Runs with PBEsol in VASP 6.6.1 were carried out on TiNiSi4 (F222) to find the pressure that gives a lattice parameter a of 4.5603 Å, within 0.0100 Å. The choice of setting is confined to 0, 5, 10 and 20 GPa, as runs cannot be performed anywhere else.

A first run was made at 0 GPa, giving 4.6475 Å. The result so far is too high. Given that pressure usually shortens the lattice parameters, the appropriate next setting is 5 GPa, and the value obtained with it is 4.5887 Å.

The next run was made further along, at 10 GPa, because the last step had not gone far enough. It gave 4.5389 Å. With 10 GPa, the closest result of 4.5389 Å is obtained, but it is not within the tolerance. The target of 4.5603 Å is enclosed by the results for the neighbouring settings 5 GPa and 10 GPa. If a straight line is drawn between these two results, the target is reached at about 7.9 GPa.